Finding the pressure that gives BaIBr (half-Heusler) a target volume per atom

At which pressure does the volume per atom of BaIBr (half-Heusler) come to 39.90 Å³, within 0.40 Å³? Calculations with MACE-MPA-0+D3(BJ) in MACE answer the question. Runs exist only at the following settings: 0, 2, 4 and 8 GPa.

Starting at 8 GPa, the calculation gives 34.83 Å³. So far the result is too low. Because pressure lowers the volume per atom, the next run uses 2 GPa and obtains 39.71 Å³. This lies within the tolerance, so the search stops.